I wanted to find the strain along [001] under uniaxial stress at which GeO2 (rutile) has a volume per atom of 9.46 Å³ (tolerance 0.01 Å³), so I ran LAMMPS with rigid-ion Morse at several settings. The settings available to me are -1.5, -0.75, 0, +0.75 and +1.5 %, and nothing in between.

I started at 0 % and got 9.40 Å³. The value so far was too low. Since stretching a crystal usually gives it more volume, I knew which side to go to, and the next run at +0.75 % gave 9.43 Å³. A linear estimate from the two latest runs gives about +1.50 %. The nearest available setting is +1.5 %, and there the result was 9.46 Å³. This is close enough to 9.46 Å³, and the search ended with that run.